Finding the biaxial strain in the (100) plane that gives Sr2HfRuO6 (C2/m) a chosen density

At which biaxial strain in the (100) plane does the density of Sr2HfRuO6 (C2/m) come to 7.269 g/cm³, within 0.010 g/cm³? The following runs with PBEsol in VASP 6.6.1 settle this. In this workflow the setting can take the values -1, -0.5, 0, +0.5 and +1 % and nothing in between.

A first run at +0.5 % yields 7.161 g/cm³. So far the result is too low, and stretching a crystal usually lowers its density. The search therefore moves to 0 %, on the side that corrects this, and obtains 7.215 g/cm³. A linear estimate based on the last two runs points to about -0.50 %. At -0.5 %, the closest setting available, we obtain 7.269 g/cm³. This meets the target within the tolerance, and the search is complete after three runs.